Of 12 crystals of three elements, I want the one whose Young's modulus is 106.7 GPa, within 10.0 GPa. Calculations with PET-OMAD-S+D3(BJ) in UPET are done for one candidate at a time.

The mean nearest-neighbour distance of each candidate is known from earlier calculations and is listed below.

```
candidate	structure	mean nearest-neighbour distance (Å)
Mg5Te3Se2	I-4m2	2.636
Mg2CdCl6	C2/m	2.495
MgZn5Se6	Pmm2	2.424
GaInN2	R-3m	2.173
Li5AgCl6	C2/m	2.501
Hf2SiN4	I-42d	1.830
MoTeSe	Pmma	2.564
Al2SbAs	Ima2	2.495
Ga4InP5	I-4m2	2.356
Mg4Te3Se	Pmm2	2.650
Sc6AlN7	R-3m	2.179
Sc5Al2N7	R-3m	2.147
```

Earlier results for crystals of three elements show that those with a larger mean nearest-neighbour distance mostly have a lower Young's modulus. This guides the choice of the next candidate.

1. I start with GaInN2, which gives 270.3 GPa.
2. Above target. The next choice is Mg2CdCl6, with a larger mean nearest-neighbour distance of 2.495 Å, giving 35.1 GPa.
3. A straight line through the last two results puts the target at a mean nearest-neighbour distance of about 2.397 Å. Of those left, MgZn5Se6 comes nearest (2.424 Å). It gives 65.5 GPa.
4. The last two results, on a straight line, call for a mean nearest-neighbour distance near 2.328 Å. Ga4InP5 comes closest with 2.356 Å and gives 104.9 GPa.

This is the crystal that was looked for, so the search ends here.